**Which of the crystals of space group P-62m that contain phosphorus has the wanted density**

The task is to find, among 13 crystals of space group P-62m that contain phosphorus, one whose density is 11.05 g/cm³, within 0.30 g/cm³. I calculate candidates one by one with PBE in VASP. Each candidate's mean atomic mass, already known beforehand, is in the table below.

| candidate | mean atomic mass (u) |
|---|---|
| Mn3Co3AsP2 | 53.16 |
| SrBPF10 | 24.57 |
| CaAgP | 59.64 |
| BaBPF10 | 28.39 |
| ZrFeP | 59.35 |
| MnPtP | 93.66 |
| Ti3P2Se3 | 55.31 |
| Ga2Ni6P | 58.06 |
| ZrZnP | 62.53 |
| Ni6Sn2P | 68.95 |
| Mg4PBr5 | 52.77 |
| CaBPF10 | 20.91 |
| FeAuP | 94.60 |

Earlier results for crystals of space group P-62m that contain phosphorus show that those with a higher mean atomic mass mostly have a higher density, and I use that to guide the choice.

My first calculation is for BaBPF10 and gives 3.04 g/cm³.

That is too low, so I take a crystal with a higher mean atomic mass next: MnPtP, whose mean atomic mass is 93.66 u. It gives 10.86 g/cm³.

The search ends with MnPtP at 10.86 g/cm³, after two runs.